# InMo3Se3 (P6_3/m): uniaxial stress against strain along [11-20] under uniaxial stress

For InMo3Se3 (P6_3/m), the uniaxial stress depends on the strain along [11-20] under uniaxial stress. Using PET-OMat-S in UPET 0.3.1, we search for the strain along [11-20] under uniaxial stress that gives -0.34 GPa, within 0.07 GPa. Consider only -3, -1.5, +1.5 and +3 %, since runs at any other setting are not possible here.

A first calculation at -3 % gives -0.90 GPa.

The current result is too low. It is known that more stretching needs more tensile stress. The search therefore moves to -1.5 %, which gives -0.33 GPa.

The value is accepted. In total, two runs were made.

Interpolated between the runs, the setting for exactly -0.34 GPa is about -1.53 %.